## A crystal with a chosen minimum direct gap among crystals that contain yttrium

The goal here is to find, among 11 crystals that contain yttrium, one with a minimum direct gap of 1.4 eV, within 0.1 eV. Candidates were calculated one after another with PBE in CP2K 2026.2.

Earlier calculations give the following values of formation energy for the candidates.

| candidate | structure | formation energy (eV/atom) |
|---|---|---|
| Cs2YAuCl6 | Fm-3m | -1.797 |
| CsYHf2O6 | P4/mmm | -3.151 |
| LuYAl2O6 | P-3m1 | -3.221 |
| Y2InN3 | I4/mmm | -1.088 |
| YAl2InN4 | P2/m | -0.830 |
| Y2Si3As4O3 | P-42_1m | -1.349 |
| Li4YSbO6 | C2 | -2.142 |
| LuYSc2O6 | I-42m | -3.306 |
| Y2ScBiO6 | R3 | -2.870 |
| Y2AlGaN4 | Pm | -1.089 |
| YSc2InN4 | R3m | -1.273 |

Within crystals that contain yttrium, the formation energy and the minimum direct gap have mostly moved in opposite directions in earlier results: a higher formation energy, a smaller minimum direct gap. That helps decide where to look.

The search begins with Cs2YAuCl6, which gives 2.5 eV. Above the target, so the search turns to a higher formation energy. For YAl2InN4, with a formation energy of -0.830 eV/atom, the result is 1.2 eV. Drawing a straight line through the two most recent results gives a formation energy of roughly -0.979 eV/atom. Among those left, Y2InN3 (-1.088 eV/atom) is nearest, and its result is 0.8 eV. With Y2InN3 the value went the wrong way, contrary to the rule of thumb. Clearly the formation energy does not decide everything, and the search goes on. Since the value is too low, the next candidate should have a lower formation energy. That is Y2Si3As4O3, at -1.349 eV/atom, and it yields 1.4 eV. So this is the crystal we were after, and no further candidates need checking.